At which strain along [010] under uniaxial stress does the volume per atom of Zr2TiSe5S (Cm) come to 22.61 Å³, within 0.03 Å³? This is determined here with PBE+D3(BJ) calculations carried out in VASP. Runs can be carried out only at -1, 0, +1 and +2 %, so the answer has to be found among these settings.

The initial run is made at 0 % and gives 22.68 Å³.

Stretching a crystal usually gives it more volume, as is known from physics. With the current value too high, this fixes the side on which the next setting lies, and -1 % was therefore run. Its result was 22.55 Å³.

Since the target of 22.61 Å³ falls between the results for -1 % and 0 %, and these are neighbouring settings, no setting in between is available to try. Neither result is within the tolerance, so the search stops here. The better of the two is -1 %, with 22.55 Å³, and interpolating linearly gives about -0.5 % as the point where the target would be met.